**Tuning the lattice parameter a of Cd3Hg2Te5 (R3m) by pressure**

At which pressure does the lattice parameter a of Cd3Hg2Te5 (R3m) come to 4.6756 Å, within 0.0030 Å? Calculations with PBE in VASP answer this. Runs are available only at the following settings: 0, 0.5, 1 and 1.5 GPa.

The search starts at 0 GPa, which gives 4.6961 Å. At this point the value is too high. We know that pressure usually shortens the lattice parameters. Following that, the next choice is 1 GPa, and the result is 4.6544 Å. A linear estimate from the last two runs points to about 0.49 GPa. The run is made at 0.5 GPa, the nearest available setting, and yields 4.6745 Å. With 4.6745 Å at 0.5 GPa, the target of 4.6756 Å is met, after three runs in total.